In this exercise I search 15 crystals of space group Cc for a minimum optical phonon frequency of 91.27 cm⁻¹, within 4.00 cm⁻¹, calculating one candidate at a time with PET-MAD-S 1.6 in UPET.

I list the known mean atomic mass for each candidate here.

\begin{tabular}{lr}
\hline
candidate & mean atomic mass (u) \\
\hline
NaHgAsS3 & 65.8 \\
ZrTi3Si4 & 43.4 \\
AlAuS3 & 64.0 \\
InHgAsS3 & 81.1 \\
GaAuS3 & 72.6 \\
HfSi3Ge2N8 & 37.1 \\
Si2Ge3Sn & 65.5 \\
Si5GeP8 & 32.9 \\
Si3Ge3N8 & 29.6 \\
BiSbTe3 & 142.7 \\
In2SeS2 & 74.5 \\
InAuSn3 & 133.6 \\
TiWO5 & 44.5 \\
AlGaS3 & 38.6 \\
SrLa2P2Cl2 & 71.2 \\
\hline
\end{tabular}

I choose the candidates using a trend from earlier results: among crystals of space group Cc, the minimum optical phonon frequency is mostly lower where the mean atomic mass is higher.

My first calculation is for GaAuS3, which gives 78.82 cm⁻¹. The result is below the target. I therefore choose AlAuS3, with a lower mean atomic mass of 64.0 u, and get 82.00 cm⁻¹. From a linear estimate through the last two results, I expect the target near a mean atomic mass of 38.9 u. The closest remaining candidate is AlGaS3, at 38.6 u. It yields 81.12 cm⁻¹. Against the rule of thumb, AlGaS3 takes me further from the target. The mean atomic mass alone does not decide the result, and I go on. I need a higher value, so I go to a crystal with a lower mean atomic mass. For Si3Ge3N8, with 29.6 u, I get 133.35 cm⁻¹. I draw a straight line through the last two points and read off a mean atomic mass of about 36.9 u. Among those left, HfSi3Ge2N8 (37.1 u) is nearest, and I get 91.23 cm⁻¹. This is the crystal I was after, which ends the search.